### Finding the biaxial strain in the (001) plane that gives La2MnCoSi2 (P-4m2) the wanted maximum atomic spin moment

For La2MnCoSi2 (P-4m2), I'm looking for the biaxial strain in the (001) plane that gives a maximum atomic spin moment of 0.570 μB ± 0.040 μB, using PBE in Quantum ESPRESSO 7.5. The settings we could run are -1, 0, +1 and +2 %. Nothing in between was computed.

The first calculation, at 0 %, gives 1.020 μB. Above target. To see which way to go, the next run is at -1 %, with 1.354 μB. A straight line through the last two runs reaches the target at about +1.3 %. The nearest available setting is +1 %, which gives 0.710 μB. Still short of the target in the right direction, so I continued to +2 % and got 0.577 μB. This one is inside the tolerance, and the search ends with four runs.